**Finding the biaxial strain in the (110) plane at which BP (zinc blende) reaches a given Poisson's ratio**

The task is to determine at which biaxial strain in the (110) plane the Poisson's ratio of BP (zinc blende) comes to 0.126 within 0.001. Each run is a PBEsol calculation in Quantum ESPRESSO. Runs are available only at -0.75, 0, +0.75 and +1.5 %, and no intermediate settings may be used.

At 0 %, the starting point, the result is 0.135.

We are above the target and do not yet know the direction to move in, so we calculate at +1.5 % as well and get 0.117.

From a linear estimate through the last two runs, the target should lie near +0.75 %. The closest setting on offer is +0.75 %, which gives 0.126.

The result is within the tolerance of the target, so we stop here, having made three runs.